I looked for the strain along [0001] under uniaxial stress that gives KLiTa2O6 (R3) a density of 6.77 g/cm³, allowing 0.01 g/cm³ either way. The calculations use PBEsol in VASP 6.6.1. The available runs cover 0, +1, +2 and +3 % and nothing in between.

The run at 0 % comes out at 6.80 g/cm³. At this point the value was too high, and it is known that stretching a crystal usually lowers its density. Following that, I tried +1 %, which gave 6.75 g/cm³. Neither 0 % nor +1 % gives a result within the tolerance, although these neighbouring settings bracket the target of 6.77 g/cm³. +1 % is the closer of the two, with 6.75 g/cm³. If the value changes linearly between them, the target lies at about +0.6 %.